Locating the biaxial strain in the (001) plane at which MnFe5Ni6 (P4/mmm) attains a given net spin moment per atom

To establish the biaxial strain in the (001) plane that gives MnFe5Ni6 (P4/mmm) a net spin moment per atom of 1.496 μB (tolerance 0.005 μB), a series of PBE calculations was performed with SIESTA. Structural relaxation had been performed separately, using PBEsol, before the properties were calculated. Runs are available at -3, -2, -1 and 0 % and at no other settings.

We began at −3 %, which yielded 1.407 μB.
The result at the limiting setting was too low, which left a single direction open for the search. The value obtained with −2 % was 1.446 μB.
A straight line through the last two points reaches the target at about −0.7 %. The nearest available setting is −1 %, which gave 1.473 μB.
From a linear estimate through the last two runs, the target should be reached at roughly −0.1 %. At 0 %, the closest accessible setting, the value was 1.499 μB.
With this value inside the tolerance, the search was concluded.